### Selecting from crystals of space group R3m by minimum direct gap

Among 8 crystals of space group R3m, one with a minimum direct gap of 0.28 eV (tolerance 0.05 eV) is sought. Each candidate is calculated separately, PBEsol in FLEUR MaX-R8.1. Already available for all candidates is the mean atomic mass:

| candidate | mean atomic mass (u) |
|---|---|
| ScInO3 | 42 |
| B2SbAs | 55 |
| MgZnSe2 | 62 |
| MgCdSe2 | 74 |
| AlBP2 | 25 |
| MgPbSeS | 86 |
| SiSn | 73 |
| MgHgSe2 | 96 |

Earlier results for crystals of space group R3m show that those with a higher mean atomic mass mostly have a smaller minimum direct gap. This guides the choice of the next candidate.

The search starts at B2SbAs, which gives a minimum direct gap of 1.41 eV. Above target. Next is MgHgSe2, with a higher mean atomic mass of 96 u: 0.21 eV. A linear estimate puts the target at a mean atomic mass of about 94 u. MgPbSeS comes nearest with 86 u and yields 1.05 eV. After three runs, no crystal was found. The search rule and the results point to a mean atomic mass from 86 u to 96 u. No remaining candidate lies in that window. Closest so far: MgHgSe2, with 0.21 eV.